# Finding the pressure at which HgO (P3_121) reaches a target band gap

Using PBE in the unnamed code, we look for the pressure that brings the band gap of HgO (P3_121) to 1.54 eV, within 0.02 eV. Now, runs can be done at -1, 0, 0.3, 0.7, 1.5, 5, 7.5 and 10 GPa, but not at any other setting.

We start at 0 GPa, which gives 1.62 eV. That's above the target. Since one run can't tell us the direction, we add a run at 5 GPa, which gives 1.23 eV. The linear estimate from the last two runs is about 1.03 GPa. We take 0.7 GPa, as close as we can get, which gives 1.55 eV. That is within the tolerance of the target, so the search stops here.